This section determines the pressure at which K3Sb (P6_3/mmc) has a band gap of 0.50 eV, within 0.02 eV, using vdW-DF2 in SIESTA. Only the following settings are available for the runs: 0, 1, 2 and 4 GPa.

Starting at 0 GPa, the calculation yields 0.25 eV. A value that is too low, from a first run at an extreme setting, leaves settings on one side only. Next in line was 1 GPa, which gave 0.35 eV. According to a straight line through the last two runs, about 2.5 GPa should meet the target. The run at 2 GPa, the closest setting, gives 0.43 eV. At 4 GPa, beyond the last setting in the same direction, the result is 0.55 eV. Although 0.50 eV lies between the results for 2 GPa and 4 GPa, two neighbouring settings, neither is within the tolerance, and the search stops without a match. The nearer is 4 GPa, giving 0.55 eV. Linear interpolation between them reaches the target at about 3.2 GPa.